## Which of the point defects in crystals that contain indium has the wanted defect formation energy

We search 13 point defects in crystals that contain indium for one with a defect formation energy of 2.77 eV. A deviation of up to 0.20 eV is accepted. Each candidate is calculated in turn with SevenNet-l3i5+D3(BJ) in SevenNet 0.13.0.

The outward shift of the neighbours of every candidate is known from earlier calculations. It is shown below.

```
candidate	crystal structure	defect	mean outward shift of neighbours (Å)
ScAlIn2O6	R3	In-on-Al antisite, cell of 40 atoms	0.2
Ga5InP6	Cm	P vacancy (site 3 of 6), cell of 23 atoms	-0.1
GaIn3Te2Se2	P3m1	In-on-Ga antisite, cell of 32 atoms	0.1
In5AsP4	Cm	In vacancy (site 4 of 5), cell of 29 atoms	-0.2
GaIn3TeSe3	P3m1	Se vacancy (site 3 of 3), cell of 31 atoms	-0.2
AlInCu2O4	P-3m1	In vacancy, cell of 31 atoms	0.0
ScGaInN3	Imm2	Ga vacancy, −2.4% biaxial strain in the (001) plane, cell of 29 atoms	0.3
YSc4InN6	C2	In-on-Sc antisite (site 1 of 4), cell of 36 atoms	0.0
AlGaIn2Sb4	Cm	Al vacancy, cell of 31 atoms	-0.3
AlGaInN3	P3m1	Al-on-Ga antisite (site 1 of 2), cell of 36 atoms	-0.1
AlGaIn3N5	R3m	N vacancy (site 3 of 5), cell of 29 atoms	0.2
In4PN3	P-43m	P vacancy, cell of 31 atoms	-0.3
In2SeS	Cm	In vacancy (site 1 of 6), cell of 35 atoms	-0.4
```

Within point defects in crystals that contain indium, crystals with a larger outward shift of the neighbours mostly show a higher defect formation energy. This comes from earlier results. It guides which candidate we try.

The search begins with the N vacancy in AlGaIn3N5, which gives 4.45 eV. The result is too high. The search moves to a smaller outward shift of the neighbours. The next candidate is the In vacancy in AlInCu2O4, at 0.0 Å. It yields 5.26 eV. The result for the In vacancy in AlInCu2O4 is further from the target than before. This runs against the rule of thumb. Other factors besides the outward shift of the neighbours play a part. The search continues. Since the result is too high, the next candidate has a smaller outward shift of the neighbours. It is the In vacancy in In5AsP4, whose outward shift of the neighbours is -0.2 Å. The calculation gives 2.92 eV. This value is close enough to 2.77 eV. The search is complete after three runs.